This memo tracks a search on SiO2 (rutile). The biaxial strain in the (100) plane is varied until the volume per atom is 8.031 Å³ within 0.020 Å³. All runs use MACE-MPA-0 in MACE. The calculations cover -2, -1, 0, +1 and +2 %. No other settings are available.

First run, at +2 %: 8.312 Å³. The last result was too high. The next step follows because stretching a crystal usually gives it more volume. It is 0 %, which gives 8.121 Å³. A straight line through the last two runs reaches the target at about -0.9 %. The nearest available setting is -1 %. It gives 8.032 Å³. The target was 8.031 Å³. This result is within the tolerance, so the search stops.

Run log, in chronological order:

| strain (%) | volume per atom (Å³) |
|---|---|
| 2 | 8.312 |
| 0 | 8.121 |
| -1 | 8.032 |